The aim is to find the strain along [001] under uniaxial stress that brings the volume per atom of MoTeS (Cm) to 21.452 Å³, with a tolerance of 0.020 Å³. Runs were done with PET-OMat-S+D3(BJ) in UPET 0.3.1. Apart from 0, +1.5, +3 and +4.5 %, no settings are accessible to the runs.

Starting at 0 %, the result is 21.167 Å³. The value so far is too low. Since stretching a crystal usually gives it more volume, the next run uses +3 %, which gives 21.452 Å³. The result is close enough to the target of 21.452 Å³, and two runs were needed in total.